At which share of Ge replaced by Sn does the density of GeSb (NiAs type) reach 6.414 g/cm³, within 0.008 g/cm³? Calculations with PBE in CP2K answer this. Only the values 0, 25, 50, 75 and 100 % can be sampled in the calculations.

The starting point is 50 %. It gives 6.467 g/cm³. Too high so far. To find the direction, a second run is made at 100 %, giving 6.524 g/cm³. From a straight line through the last two points, the target lies at about 4 %. The run at 0 % gives 6.358 g/cm³. A linear estimate from the last two runs puts the target near 34 %. The closest setting is 25 %. It gives 6.417 g/cm³. This meets the target of 6.414 g/cm³ within the tolerance. The search ends.